Selecting from films that contain magnesium by electron affinity

The aim is to find which of 8 films that contain magnesium has an electron affinity of 2.19 eV, to within 0.04 eV. The electron affinity is calculated for one candidate at a time with r2SCAN in GPAW. Earlier calculations give the following band gap for the candidates:

```
candidate,crystal structure,film,band gap (eV)
NaMgF3(001),Pnma,8.0 Å,6.76
MgBeHgS3(11-20),P3m1,3.9 Å,2.89
MgInBr3(001),Pnma,7.6 Å,3.50
MgZnTe2(11-20),R3m,8.8 Å,2.62
Mg4HgTe5(100),I-4,15.3 Å,1.02
MgO(10-10),wurtzite,5.7 Å,3.59
Mg3Se2S(11-20),P3m1,4.1 Å,3.40
MgZn2Se3(11-20),P3m1,6.1 Å,2.71
```

The choice is guided by earlier results for films that contain magnesium: in these, the electron affinity is mostly smaller where the band gap is larger.

1. MgInBr3(001) is tried first and gives 2.85 eV.
2. Since this lies above the target, the next candidate is MgO(10-10), with a larger band gap of 3.59 eV. It gives 2.21 eV.

With this result the crystal sought has been found, and the search ends.